Target: a volume per atom of 14.3 Å³ for AlCoRuSn (P4mm), within 0.1 Å³. Calculations with PBEsol in VASP search over biaxial strain in the (001) plane. Runs can be made at -2, -1, 0, +1 and +2 % and at no other settings.

The search starts at 0 % and gets 13.9 Å³.

Because stretching a crystal usually gives it more volume, a value that is too low points to +2 %. That setting gives 14.3 Å³. The result lies within tolerance, and the search is complete after two runs.